Searching crystals with the rock-salt structure for a wanted density of states near the Fermi level

The aim is to find, among 11 crystals with the rock-salt structure, one with a density of states near the Fermi level of 3.504 states/eV per atom, within 0.020 states/eV per atom. We calculate the density of states near the Fermi level for one candidate at a time with MS2 in VASP.

The mean atomic mass is already known for every candidate and is listed below.

| candidate | mean atomic mass (u) |
|---|---|
| GaAs | 72.3 |
| YAs | 81.9 |
| LaS | 85.5 |
| InSb | 118.3 |
| ErAs | 121.1 |
| TaC | 96.5 |
| TiN | 30.9 |
| ScAs | 59.9 |
| HfC | 95.3 |
| CrN | 33.0 |
| LaSe | 108.9 |

Earlier results for crystals with the rock-salt structure show that those with a higher mean atomic mass mostly have a higher density of states near the Fermi level. This helps decide which candidate to try next.

1. The first candidate is CrN, with a density of states near the Fermi level of 0.308 states/eV per atom.
2. Too low. We move to a higher mean atomic mass and try ErAs (121.1 u), which gives 3.503 states/eV per atom.

So this is the crystal we were looking for.